At which share of Ti replaced by Pd does TiN (rock salt) have a lattice parameter a of 4.277 Å, within 0.002 Å? The calculations below, done with r2SCAN in the unnamed plane-wave code, answer this. Settings other than 0, 3.7, 6.25 and 12.5 % cannot be run.

The first run, at 6.25 %, gives 4.254 Å. Too low. One point does not tell which way to move, so the next run is at 0 % and gives 4.232 Å. The linear estimate from the last two runs is about 12.8 %. The closest setting available is 12.5 %, giving 4.277 Å. This meets the target of 4.277 Å within the tolerance, and the search stops after three runs.

The table lists every run from the steps above, in order.

```
share replaced (%),a (Å)
6.25,4.254
0,4.232
12.5,4.277
```